## MgGeN2 (P3m1): maximum zone-centre phonon frequency without LO shift as a function of biaxial strain in the (0001) plane

This entry seeks the biaxial strain in the (0001) plane at which MgGeN2 (P3m1) has a maximum zone-centre phonon frequency without LO shift of 824.17 cm⁻¹. A deviation of 1.00 cm⁻¹ is accepted. The runs use MACE-MPA-0+D3(BJ) in MACE. Only the settings -2.25, -1.5, -0.75 and 0 % are available for runs.

The search starts at 0 %. The value there is 805.19 cm⁻¹. The opening run used the extreme setting at one end. Its value lay below the target. The remaining candidates all lie on one side of it. Of these, -1.5 % comes next. It yields 818.09 cm⁻¹. A linear estimate from the last two runs puts the target near -2.21 %. The run is made at -2.25 %, the closest setting. The result is 824.79 cm⁻¹. The tolerance is met. The search is complete after three runs.